## A crystal with a specified elastic constant C13 from among crystals that contain scandium

The aim was to identify, among 10 crystals that contain scandium, a crystal whose elastic constant C13 is 29.86 GPa to within 4.00 GPa, with each candidate calculated in turn by PBEsol in VASP.

From earlier calculations, the mean nearest-neighbour distance is available for all candidates. These values are listed below.

| candidate | mean nearest-neighbour distance (Å) |
|---|---|
| LaLuSc2O6 (R3) | 2.1005 |
| Y2ScGaN4 (P-42m) | 2.0864 |
| Y2ScInN4 (I-4m2) | 2.3091 |
| LiScS2 (R-3m) | 2.5732 |
| Sc2InN3 (P3m1) | 2.0996 |
| LuScNi2Sb2 (R3m) | 2.6124 |
| ScInSe3 (P6_3/mmc) | 2.6467 |
| LuScO3 (R3m) | 2.0701 |
| Sc5AlN6 (P31m) | 2.0506 |
| YScAl2O6 (P4/mmm) | 1.9661 |

Since earlier results for crystals that contain scandium show that a larger mean nearest-neighbour distance mostly goes with a lower elastic constant C13, the candidates are chosen with this in mind. For the first candidate, Y2ScGaN4, the calculation gives 123.38 GPa. Being too high, this led us to a candidate with a larger mean nearest-neighbour distance, namely ScInSe3 (2.6467 Å), for which the calculation gives 29.78 GPa. The search therefore ends with this crystal, which is the one that was sought.